The aim is to find which of 12 crystals that contain selenium has a volume per atom of 29.45 Å³, within 0.40 Å³. The volume per atom is calculated with r2SCAN in VASP, one candidate at a time. Before the search, the mean atomic mass of all candidates is known. The values are given below.

```
candidate,structure,mean atomic mass (u)
WSe3,ReO3 type,105.19
MgZn5Se3S3,P3m1,57.02
In2Se3,R-3m,93.31
PbSe,rock salt,143.09
Mn4Hg2SeS5,P3m1,71.68
Pb6Te3SeS2,Cm,147.42
RuSe2,Pa-3,86.34
Ga2TeSe2,P1,85.00
TiHg2Se4,I-4,109.28
Ba2MnCu2Se2O2,I4/mmm,71.85
InTlCu2Se4,I-4,95.27
Si4Se7S,C2,58.10
```

For crystals that contain selenium, earlier results show a general trend: where the mean atomic mass is higher, the volume per atom is mostly larger. This trend guides the choice.

Starting with RuSe2, the search obtains a volume per atom of 17.74 Å³.

The result lies below the target, so the search turns to Pb6Te3SeS2, whose mean atomic mass of 147.42 u is higher. Its calculated value is 31.36 Å³.

Drawing a straight line through the two most recent results points to a mean atomic mass near 138.85 u. Among the crystals left, PbSe, at 143.09 u, is nearest, and its result is 29.48 Å³.

This crystal meets the target of 29.45 Å³ within the tolerance, and the search ends after three runs.